### Finding the biaxial strain in the (0001) plane that gives HfCdB2O6 (R-3) a set band gap

We calculate the band gap of HfCdB2O6 (R-3) with PBEsol in VASP at several values of the biaxial strain in the (0001) plane until it equals 3.59 eV within 0.01 eV. The available settings are 0, +0.8, +1.6 and +2.4 %, and no others.

At 0 %: 3.87 eV.

Since the first run, at an end setting, already gave a value that is too high, only one side is left. Next: +0.8 %, giving 3.80 eV.

Right direction, not far enough, so +1.6 % is next: 3.70 eV.

Drawing a straight line through the last two results gives roughly +2.48 %. The closest setting, +2.4 %, yields 3.60 eV.

This is within the tolerance of the target, so the search ends.

The table below gathers these runs in sequence.

| strain (%) | band gap (eV) |
|---|---|
| 0 | 3.87 |
| 0.8 | 3.80 |
| 1.6 | 3.70 |
| 2.4 | 3.60 |